This memo reports a search for the biaxial strain in the (001) plane at which Hf4Co4Ge7 (I4/mmm) has a density of 10.78 g/cm³, to within 0.02 g/cm³. All runs use PET-OMat-S in UPET. Only the following settings can be checked: -1, -0.5, 0, +0.5 and +1 %.

A first calculation at 0 % returns 10.70 g/cm³. Current result: too low. It is known that stretching a crystal usually lowers its density. That points to −0.5 %, which gives 10.78 g/cm³. The result meets the target (10.78 g/cm³) within tolerance. Search complete.